Among 8 films with (11-20) faces, one with an ionisation energy of 6.3 eV, within 0.1 eV, is sought. Calculations with PBE0@PBE in GPAW are run one candidate at a time. These calculations start from structures relaxed with a different method, PBE.

The table below shows the band gap for each candidate. The values come from earlier calculations.

| candidate | crystal structure | film | band gap (eV) |
|---|---|---|---|
| Sr2ClF3(11-20) | R3m | 6.3 Å | 6.900 |
| MgZnO2(11-20) | P3m1 | 6.6 Å | 4.679 |
| SiC(11-20) | wurtzite | 6.2 Å, H-capped | 5.107 |
| Sr3Hg2PbCl12(11-20) | – | 8 Å, Hg at the surface | 4.266 |
| SnPbTeSe(11-20) | R3m | 4.5 Å | 2.360 |
| AlGaInP3(11-20) | P3m1 | 8.0 Å | 2.761 |
| AgBiAsI(11-20) | P3m1 | 8.5 Å | 1.700 |
| Al2SbAs(11-20) | R3m | 6.3 Å | 1.233 |

Among films with (11-20) faces, a larger band gap mostly goes with a higher ionisation energy. This follows from earlier results and guides the search. Sr3Hg2PbCl12(11-20) is the first candidate. It gives 7.6 eV. The value exceeds the target. AgBiAsI(11-20), whose band gap is smaller at 1.700 eV, is calculated next. It gives 5.9 eV. A straight line through the last two points suggests a band gap of about 2.304 eV. The candidate left that comes nearest is SnPbTeSe(11-20), with 2.360 eV. It gives 5.4 eV. The result for SnPbTeSe(11-20) went the wrong way. The band gap is clearly not the only factor. The search goes on. Since the value is too low, we move to a larger band gap. The candidate is AlGaInP3(11-20) (2.761 eV), which gives 6.3 eV. This crystal is the one we looked for. The search ends here.